At what share of Se replaced by S does the density of Y4P2Se3 (P-43m) reach 3.58 g/cm³, to within 0.03 g/cm³? We answer this with calculations using PBE in GPAW 26.7.0. The choice is restricted to 0, 33.3, 66.7 and 100 %, since these are the only settings at which a run can be made.

The first run, at 100 %, gives 3.21 g/cm³.

An extreme setting was used first, and it produced a value below what we want. The search can only go one way from there. The next run, with 33.3 %, gives 3.59 g/cm³.

This is within the tolerance, and the search ends here after two runs.

An exact value of 3.58 g/cm³ would lie, by interpolation, at about 35.1 %.